Question: what biaxial strain in the (111) plane gives InPt3 (Cu3Au type) a density of 17.451 g/cm³, within 0.020 g/cm³? The runs below use SevenNet-l3i5 as implemented in SevenNet. Available settings: -1.6, -0.8, 0, +0.8 and +1.6 %. Calculations at other settings are not possible.

Run one, at −0.8 %: 17.567 g/cm³.

Result so far: too high. It is known that stretching a crystal usually lowers its density, which points to 0 %. That run gives 17.447 g/cm³. That is within the tolerance, so the search ends here.